Here we search 11 crystals of space group P3m1 that contain nitrogen for one with an elastic constant C11 of 247.76 GPa, with a tolerance of 20.00 GPa. Each step is a PET-OMat-S calculation in UPET for a single candidate.

Earlier calculations give the formation energy for every candidate, as shown in the following table.

| candidate | formation energy (eV/atom) |
|---|---|
| NiSnN2 | 0.40 |
| Al3GaB2N6 | -0.93 |
| TaW2CN2 | -0.48 |
| NbMoCN | -0.40 |
| ZrNb4CrN6 | -0.99 |
| Ta2W3CN4 | -0.57 |
| ZrHfCN | -1.27 |
| CdGePN | 0.09 |
| AlInSbN | -0.01 |
| Ga6PN5 | -0.37 |
| In6SbAsP2N2 | 0.08 |

Earlier results tell us something helpful about crystals of space group P3m1 that contain nitrogen: those with a higher formation energy mostly have a lower elastic constant C11. We let this guide the search. The first candidate is CdGePN, and its elastic constant C11 comes out as 129.41 GPa. The result is below the target. Following the rule of thumb, we move to a lower formation energy and choose Ga6PN5 (-0.37 eV/atom), which gives 240.96 GPa. We are now close enough to the target of 247.76 GPa, and this crystal is the one we wanted.